Screening crystals that contain selenium by minimum direct gap

Question: which of 10 crystals that contain selenium has a minimum direct gap of 0.41 eV, within 0.06 eV? The minimum direct gap is calculated with PBE in VASP 6.6.1, one candidate at a time. From earlier calculations, the candidates have the following formation energies:

```
candidate           formation energy (eV/atom)
Mg7Te5Se2 (R3m)                          −0.96
LiInTeSe (P3m1)                          −0.63
As4TeSeO4 (C2/m)                         −0.53
Mg2Zn5CdSe8 (R3m)                        −0.82
Ba2H3Se6N (P-62m)                        −0.49
Zn4Se3S (Cm)                             −0.72
Be2Hg2SeS3 (P3m1)                        −0.39
CsReSe4 (I4_1/amd)                       −0.43
Mg5TeSe4 (I-4m2)                         −1.17
Mg6Te4SeS (C222)                         −1.00
```

In earlier results for crystals that contain selenium, formation energies and minimum direct gaps mostly move in opposite directions. A higher formation energy thus suggests a smaller minimum direct gap.

The search starts with Ba2H3Se6N, which gives 0.60 eV. The result is above the target. A higher formation energy is needed, so CsReSe4 (−0.43 eV/atom) comes next and gives 0.66 eV. CsReSe4 does not follow the guide, as its result moved away from the target. So more than formation energy matters, and the search continues. To lower the result, the next crystal has a higher formation energy: Be2Hg2SeS3, −0.39 eV/atom, giving 0.45 eV. The target of 0.41 eV is met by Be2Hg2SeS3, at 0.45 eV.